We look for the shear strain between [001] and [100] that brings the mean nearest-neighbour distance of NiPt (P4/mmm) to 2.610 Å, to within 0.002 Å, calculating with HSE06 in the unnamed plane-wave code. Only the settings 0, +1.5, +3 and +4.5 % were available for the calculations.

We start at 0 %, which gives 2.650 Å. Our first run used the outermost setting there is, and the value it gave is too high. That leaves just one side to explore, so we move on to +3 %, which yields 2.623 Å. A straight line through the last two runs reaches the target at about +4.4 %. The nearest available setting is +4.5 %, which gives 2.609 Å. Since the result now agrees with the target within the tolerance, no further runs are needed.